The question here is at which pressure the mean nearest-neighbour distance of AlBiO3 (cubic perovskite) reaches 2.0142 Å, within 0.0010 Å. Calculations with PBEsol in VASP are used to answer it. Calculations are available only at the following settings: 0, 2, 4, 6 and 8 GPa.

We begin at 0 GPa and obtain 2.0324 Å. With the result too high, we can rely on a simple physical fact: pressure usually brings the atoms closer together. The setting that this suggests next is 4 GPa, and it gives 2.0198 Å.

From a linear estimate based on the last two runs, the target should be reached near 5.8 GPa. The closest setting we can use is 6 GPa, and it yields 2.0138 Å. That is close enough to the target of 2.0142 Å, and the search stops.